### Which of the single layers comes closest to a target ionisation energy

To find a crystal among 9 single layers with an ionisation energy of 5.82 eV (within 0.09 eV), I calculated candidates one at a time using TPSS in VASP 6.6.1. The crystal structures had been relaxed with PBE before these calculations. Here is the band gap for each candidate, taken from earlier calculations:

| candidate | band gap (eV) |
|---|---|
| Hf2Se3S | 0.72 |
| GeO | 3.17 |
| HfSeS | 0.74 |
| Hf2SeS3 | 1.00 |
| ZrHfSeS3 | 0.96 |
| HfS2 | 1.37 |
| CaMgCl4 | 5.80 |
| ZrHfSe4 | 0.59 |
| MgCdCl4 | 4.45 |

To pick the next candidate, it helps that earlier results for single layers show the ionisation energy mostly rising with the band gap: a larger band gap tends to mean a higher ionisation energy.

Starting with CaMgCl4, the result is 8.30 eV. Too high. Moving to a smaller band gap, the next candidate is Hf2SeS3 at 1.00 eV, giving 6.13 eV. To bring the value down, ZrHfSe4 is next, as its band gap is smaller (0.59 eV). The result is 5.69 eV. From a linear estimate, the target should be near a band gap of 0.71 eV. Among the remaining crystals, Hf2Se3S (0.72 eV) is closest and gives 5.79 eV. It falls within the tolerance, so the crystal has been found.